This study identifies, by calculation, the share of Ge replaced by Al required for the lattice parameter c of TiSiGe (Fdd2) to equal 8.43 Å within 0.01 Å. All runs use PET-OMat-S as implemented in UPET. No settings other than 0, 25, 50, 75 and 100 % were included in the calculations.

The first calculation, at 100 %, gives 8.36 Å. Because the first run, performed at the limiting setting, fell short of the target, the search is confined to one side, and 75 % is evaluated next, yielding 8.38 Å.

The direction of the last step was correct but its size too small. Continuing to 50 % gives 8.40 Å. Moving further in the same direction, to 25 %, is required, as the last step did not go far enough. The result is 8.44 Å. The target is reproduced within the tolerance, and the search terminates at this point.